## Pressure and the density of Ge2Sn3C9 (R3m)

For Ge2Sn3C9 (R3m), the pressure is varied until the density lies within 0.004 g/cm³ of 6.112 g/cm³. The density at each setting is calculated with rev-vdW-DF2 in VASP. Runs are available only at 0, 0.5, 1 and 1.5 GPa.

Run 1 at 1 GPa: 6.086 g/cm³. The current value is too low, and pressure raises the density. This points to 1.5 GPa as the next setting. It gives 6.112 g/cm³. This is within the tolerance, and the search ends.